Using Quantum ESPRESSO and PBEsol, the ionisation energy of 9 films with (010) faces is calculated candidate by candidate until one reaches 5.618 eV within 0.070 eV. Before starting, we collect the band gap of each candidate from earlier calculations in a table.

| candidate | crystal structure | film | band gap (eV) |
|---|---|---|---|
| ScInCu2O4(010) | C2/m | 6.5 Å | 0.92 |
| Ta3N5(010) | Cmcm | 10.2 Å | 1.28 |
| AlBN2(010) | Pmc2_1 | 15.0 Å | 2.01 |
| Si4GeSn(010) | Imm2 | 6.0 Å, H-capped | 0.99 |
| Hf3SiO8(010) | Cmmm | 9.9 Å | 2.19 |
| CaMgSi(010) | Pnma | 8.8 Å | 0.30 |
| Al2GaN3(010) | – | 14 Å, Al at the surface | 2.29 |
| ZnBeTeS(010) | Cm | 3.9 Å | 3.02 |
| La2MgTiO6(010) | P2_1/c | 5.6 Å | 3.32 |

Here we rely on earlier results for films with (010) faces, in which a larger band gap mostly goes together with a higher ionisation energy. A first calculation on ScInCu2O4(010) returns 4.633 eV. As the value falls short of the target, the next candidate should have a larger band gap. This is AlBN2(010), at 2.01 eV, which gives 5.308 eV. A straight line through the last two results puts the target at a band gap of about 2.51 eV. Of the remaining candidates, Al2GaN3(010) (2.29 eV) comes nearest and gives 5.650 eV. Here we have found the crystal in question, and no further run is needed.